Here is how I found the biaxial strain in the (001) plane at which FePS3 (C2/m) has a maximum atomic spin moment of 3.105 μB, to within 0.005 μB. All runs were done with rev-vdW-DF2 in VASP 6.6.1. I should add that I can only run the calculations at -2.4, -1.2, 0, +1.2 and +2.4 % and at nothing in between.

I started at +2.4 % and got 3.154 μB. With the first run at the very end of the range and its value too high, there was just one direction left to go. 0 % came next and gave 3.106 μB. Since this lies within the tolerance, the search was complete after two runs.